### A search for a target mean nearest-neighbour distance of MoTeS (single layer) by adjusting the share of S replaced by Se

The question here is which share of S replaced by Se brings the mean nearest-neighbour distance of MoTeS (single layer) to 2.62 Å within 0.01 Å. It is answered with PBE calculations in VASP. At settings other than 0, 25, 50, 75 and 100 %, no runs could be done.

The first run, at 50 %, gives 2.55 Å. This is too low, and one run does not show which way to go, so a second run is made at 25 %. It gives 2.54 Å. The direction was wrong. A run on the other side, at 100 %, gives 2.61 Å. This is within the tolerance, so the search ended after three runs.